Here we search 13 crystals that contain bromine for a minimum direct gap of 4.505 eV within 0.100 eV. We run HSE06@PBE calculations in GPAW, one candidate after the other. The structures used here had already been relaxed with another method, r2SCAN. For every candidate we already know the mean atomic mass, as the following table shows.

| candidate | structure | mean atomic mass (u) |
|---|---|---|
| CsRbSn2Br6 | P4/mmm | 93.5 |
| ZnH8Br2N4 | C2/m | 19.3 |
| Cs2ZnBr4 | Pnma | 93.0 |
| Cs2CdPbBr6 | P4/mmm | 106.5 |
| KYBr2Cl2 | R3m | 59.8 |
| Te6Br2O11 | Cmcm | 58.0 |
| CsSnI2Br | Pmmm | 117.1 |
| KAs4BrO6 | P6/mmm | 42.9 |
| Cs3ZnBr5 | I4/mcm | 96.0 |
| Rb2SeBr6 | Fm-3m | 81.0 |
| Cs2Ba2Br3Cl3 | Pmm2 | 88.7 |
| Ga4Br7 | R-3m | 76.2 |
| Rb6Br4O | R-3c | 77.1 |

The search is guided by a trend seen in earlier results for crystals that contain bromine, where a higher mean atomic mass mostly goes with a smaller minimum direct gap.

For Rb6Br4O, our first candidate, the calculation gives 3.063 eV.

We fell short, so next comes Te6Br2O11, whose mean atomic mass of 58.0 u is lower. Its result is 3.648 eV.

A linear estimate from the last two results points to a mean atomic mass near 30.0 u. The closest remaining candidate is ZnH8Br2N4 (19.3 u), which gives 5.835 eV.

From the last two results, a straight line suggests a mean atomic mass of roughly 42.8 u. Among the candidates still open, KAs4BrO6 is closest with 42.9 u. It gives 4.489 eV.

This result agrees with 4.505 eV within the tolerance, and the search ends with this crystal after four runs.